Here we're looking for the share of Ti replaced by V that gives TiCr2 (cubic Laves) a density of 6.61 g/cm³, within 0.03 g/cm³. The calculations are done with r2SCAN in VASP. We can only run it at 0, 37.5, 62.5, 75 and 100 %, so those are the settings to pick from.

Our first run is at 100 %, and it comes out at 7.00 g/cm³. Here the first run already used the outermost setting and landed too high. With only one side left to try, we take 62.5 %, and the result is 6.77 g/cm³. The linear estimate from the last two runs puts the target at about 36 %. At 37.5 %, the nearest option, we get 6.62 g/cm³. This result meets the target within the tolerance, and with three runs made, we're finished.

Here are all the runs from above, in the order we did them.

```
share replaced (%)  density (g/cm³)
100                            7.00
62.5                           6.77
37.5                           6.62
```